Selecting one of the crystals that contain boron by its effective hole mass

Among 12 crystals that contain boron, I looked for one with an effective hole mass of 1.738 mₑ within 0.060 mₑ, calculating the effective hole mass with r2SCAN in VASP for one candidate at a time.

From earlier calculations, I compiled the band gap of all candidates, as listed below.

| candidate | structure | band gap (eV) |
|---|---|---|
| RbZn2BBr2O3 | R32 | 4.29 |
| CuBSeS | I2_12_12_1 | 1.85 |
| CuBSeS | P-4 | 1.84 |
| CuBSe2 | I-42d | 1.72 |
| ScAlB2N4 | P3m1 | 2.27 |
| B4AsP3 | Amm2 | 1.32 |
| B3SbAsP | Cm | 0.82 |
| B5Sb2P3 | R3m | 0.42 |
| Al2InB3As6 | Cm | 0.41 |
| GaB2Sb2As | Imm2 | 0.57 |
| B5P3N2 | R3m | 0.88 |
| AlGa2BP4 | Cm | 1.17 |

For crystals that contain boron, previous results indicate that the effective hole mass is mostly larger when the band gap is larger. This guided my selection.

1. The first candidate was CuBSeS (P-4), for which I obtained an effective hole mass of 0.619 mₑ.
2. With the result too low, I selected ScAlB2N4, which has a larger band gap of 2.27 eV. It yielded 0.812 mₑ.
3. A linear estimate from the last two results places the target near a band gap of 4.33 eV. The nearest remaining candidate is RbZn2BBr2O3, with 4.29 eV, which gave 2.122 mₑ.

The search did not yield a crystal with the target value of 1.738 mₑ. From the trend in my results and the rule I followed, the band gap of such a crystal should lie between 2.27 eV and 4.29 eV, but no candidate that I have not yet computed falls there. The closest was RbZn2BBr2O3, with 2.122 mₑ.